Among 13 crystals that contain magnesium, the search is for one with a band gap of 0.40 eV within 0.10 eV, using WC calculations in Quantum ESPRESSO 7.5, one candidate at a time. Before these calculations, all structures were relaxed with PBEsol.

For every candidate, the known mean atomic mass is given in the following table.

| candidate | mean atomic mass (u) |
|---|---|
| MgCdTe2 (P3m1) | 98.0 |
| Mg4CdO5 (Immm) | 29.0 |
| Mg2ZnCdO4 (Pm) | 36.3 |
| Mg3ZnSeS3 (Amm2) | 39.2 |
| MgGeO3 (R-3) | 29.0 |
| MgZnO2 (R3m) | 30.4 |
| Mg3ZnSe2S2 (Cmmm) | 45.0 |
| MgWO4 (P2/c) | 45.4 |
| MgS (P6_3mc) | 28.2 |
| LuYMgOs (F-43m) | 119.6 |
| MgTe (wurtzite) | 76.0 |
| MgScGaO4 (R3m) | 29.0 |
| Mg3Hg2SeS4 (R3m) | 68.1 |

The choice draws on earlier results for crystals that contain magnesium: those with a higher mean atomic mass mostly show a smaller band gap. A first calculation, for MgGeO3, yields a band gap of 3.88 eV. With the result too high, MgCdTe2 is chosen for its higher mean atomic mass of 98.0 u. It yields 1.27 eV. Too high. Next comes LuYMgOs, whose mean atomic mass is higher, at 119.6 u, and its result is 0.00 eV. No remaining candidate has a mean atomic mass between 98.0 u and 119.6 u, which is where the results so far and the guiding rule put the wanted crystal. The search therefore ends without finding it. The nearest value was 0.00 eV, obtained for LuYMgOs.